Calculations with PBE+D3(BJ), performed in VASP 6.6.1, were used to establish at which strain along [001] under uniaxial stress the volume per atom of Mg3Al2N4 (C2/c) came to 10.74 Å³ within a tolerance of 0.02 Å³. Runs were possible only at the following settings: -3, -1.5, 0, +1.5 and +3 %.

A first calculation was carried out at 0 % and gave 10.66 Å³. The current value was too low, and because stretching a crystal usually gives it more volume, the search turned to the side this implied. At +3 % the result was 10.81 Å³. A straight line through the last two results reached the target at about +1.6 %. The nearest available setting was +1.5 %, which gave 10.73 Å³. This value satisfied the tolerance set for the target, and the search finished after three runs in total.

The runs described above are listed below in the order in which they were made.

| strain (%) | volume per atom (Å³) |
|---|---|
| 0 | 10.66 |
| 3 | 10.81 |
| 1.5 | 10.73 |